I am looking for the thickness of a film with (11-20) faces at which the mean nearest-neighbour distance of ZnGeN2 (R3m) comes to 1.8653 Å (within 0.0004 Å), using PBE in VASP. Runs are possible only at 4.8, 6.4, 8.1 and 9.7 Å, so the answer has to come from these settings.

At 8.1 Å I get 1.8646 Å. The value is below the target, and with a single point I cannot tell which way to move. I tried 9.7 Å next and got 1.8656 Å. This is within the tolerance, so I stopped the search after two runs.